To find which of 13 crystals of space group Pmmm that contain selenium reaches a density of 5.1 g/cm³ within 0.1 g/cm³, the candidates are calculated one by one with MACE-MPA-0 in MACE. The following table gives the known mean atomic mass of every candidate.

```
candidate	mean atomic mass (u)
Si2GeSnSe8	73
Sc2ZrAs2SeS	63
Sn4Se3S	93
AlInSe2	75
Sn2Pb2Te3Se	139
Sn4TeSe2S	99
HfTa3Se8	113
Cd2Pb2Te3Se	138
Na3InSe2	57
Cd4TeSe2S	96
Ca3SnSe4	69
Ca3GeSe4	64
W3SeO12	51
```

For crystals of space group Pmmm that contain selenium, earlier results indicate that a higher mean atomic mass usually comes with a higher density. The search uses this as a guide.

For Cd4TeSe2S, the first candidate, the density comes out as 6.6 g/cm³.

Next comes Ca3GeSe4, chosen for its lower mean atomic mass of 64 u because the last result was too high, and it yields 4.1 g/cm³.

The last two results, joined by a straight line, point to a mean atomic mass of about 77 u. With 75 u, AlInSe2 comes closest of the remaining candidates. Its result is 5.1 g/cm³.

Since the result is close enough to the target of 5.1 g/cm³, this is the crystal sought, found after three runs.